# Search among crystals of space group P31m that contain nitrogen for a given minimum direct gap

This search covers 8 crystals of space group P31m that contain nitrogen. It seeks a minimum direct gap of 2.5 eV (tolerance 0.1 eV) and calculates it with LAK in VASP for one candidate at a time.

The mean nearest-neighbour distance of each candidate, known from earlier calculations:

```json
[
  {"candidate": "Sc6AsN5", "mean nearest-neighbour distance (Å)": 2.156},
  {"candidate": "Al3Ga2InN6", "mean nearest-neighbour distance (Å)": 1.931},
  {"candidate": "ScAl2B3N6", "mean nearest-neighbour distance (Å)": 1.662},
  {"candidate": "Al6AsN5", "mean nearest-neighbour distance (Å)": 1.943},
  {"candidate": "Y3Al2InN6", "mean nearest-neighbour distance (Å)": 2.036},
  {"candidate": "ScAl2Ga3N6", "mean nearest-neighbour distance (Å)": 1.939},
  {"candidate": "ScAl2In3N6", "mean nearest-neighbour distance (Å)": 1.998},
  {"candidate": "Al2Ga3InN6", "mean nearest-neighbour distance (Å)": 1.944}
]
```

Among crystals of space group P31m that contain nitrogen, a larger mean nearest-neighbour distance has mostly gone with a smaller minimum direct gap in earlier results, and the choice follows this. First: ScAl2In3N6, with a minimum direct gap of 1.9 eV. Too low, so next is Al3Ga2InN6, with its smaller mean nearest-neighbour distance (1.931 Å). It comes out at 2.9 eV. A linear estimate gives a mean nearest-neighbour distance of about 1.958 Å. The closest remaining candidate is Al2Ga3InN6, at 1.944 Å, with 2.8 eV. No match found. The expected mean nearest-neighbour distance runs from 1.944 Å to 1.998 Å, based on the results so far and the search rule. No untried candidate lies in this interval. The nearest result was that of Al2Ga3InN6, at 2.8 eV.